Dependence of the lattice parameter a of Li2Se (antifluorite) on the pressure

At what pressure does the lattice parameter a of Li2Se (antifluorite) come to 5.9040 Å, within 0.0200 Å? To find out, calculations were run with PET-OMAD-S in UPET 0.3.1. Calculations are available only at the settings 0, 1.5, 3 and 6 GPa.

The first run, at 0 GPa, gives 5.9473 Å.

At this stage the value was too high. It is known that pressure usually shortens the lattice parameters. The search therefore turned to 1.5 GPa, and the result was 5.8646 Å.

The search ends without a suitable setting. The target of 5.9040 Å falls between the results for the neighbouring settings 0 GPa and 1.5 GPa, yet both lie outside the tolerance. The nearest result is that of 1.5 GPa, at 5.8646 Å, and linear interpolation places the target at about 0.8 GPa.